The aim is to find the share of Zn replaced by Mg at which Zn5CdO6 (Cm) has a band gap of 2.463 eV to within 0.080 eV. Each run is an HSE06@PBE calculation in GPAW 26.7.0. The geometries come from a prior relaxation with r2SCAN. The accessible settings are limited to 0, 20, 60, 80 and 100 %.

Starting from 60 % gives 3.123 eV.
This is too high, and one run does not show which way to go. A second run at 80 % gives 3.414 eV.
By a linear estimate, the target lies at about 15 %. The next run uses 20 %, the nearest available, and gives 2.448 eV.
This is within the tolerance, so the search ends after three runs.